# Selecting among crystals of space group C2/m by density

Which of the 14 crystals of space group C2/m has a density of 4.895 g/cm³? A result within 0.200 g/cm³ is accepted, and the density is obtained for each candidate separately from PBE+D3(BJ) calculations in GPAW. The mean atomic mass of each candidate is already known and is listed below.

| candidate | mean atomic mass (u) |
|---|---|
| InAgCl4 | 60.7 |
| GaCuCl4 | 45.8 |
| TaNb2Se6 | 93.4 |
| HfPtS4 | 83.6 |
| Pt2SnSe6 | 109.2 |
| GaAgCl4 | 53.2 |
| TiPtSe2S2 | 77.5 |
| As2Se3 | 77.4 |
| VPt2Te2Se4 | 112.5 |
| Bi2Sb2Te3Se3 | 128.1 |
| LiAsBr4 | 66.9 |
| AlAgCl4 | 46.1 |
| Zr2HfSnSe8 | 92.6 |
| InAuCl4 | 75.6 |

Earlier results for crystals of space group C2/m show that those with a higher mean atomic mass mostly have a higher density. This is used to guide the choice of the next candidate. The search is begun with GaAgCl4, for which 3.856 g/cm³ is obtained. The value lies below the target. A candidate with a higher mean atomic mass is therefore needed, and LiAsBr4, with 66.9 u, is calculated, giving 4.231 g/cm³. If the last two results are joined by a straight line, the target corresponds to a mean atomic mass of roughly 91.2 u. Among those not yet calculated, Zr2HfSnSe8 (92.6 u) is nearest, and the result is 6.220 g/cm³. A straight-line estimate gives a mean atomic mass of approximately 75.5 u for the target. Of the candidates left, InAuCl4 lies nearest, at 75.6 u, and a value of 4.887 g/cm³ is found. Since the target of 4.895 g/cm³ is met within the tolerance, this crystal is taken as the answer.